The aim is to find the biaxial strain in the (001) plane at which the density of states near the Fermi level of Mn3Co3Pt2 (P4mm) reaches 1.358 states/eV per atom, within 0.010 states/eV per atom. This is determined from rVV10 calculations in VASP. The calculations use geometries relaxed earlier with PBE. The available settings are limited to -2, -1, 0, +1 and +2 %.

The search begins at 0 %, which gives 1.165 states/eV per atom.
A second run at +1 % is needed to establish the direction, since the first value is too low. It gives 1.141 states/eV per atom.
Reversing direction, the next run is at −1 % and yields 1.258 states/eV per atom.
From a straight line through the two latest points, the target lies at about −2.7 %. At −2 %, the nearest setting, the result is 1.361 states/eV per atom.
The value falls inside the tolerance, which ends the search.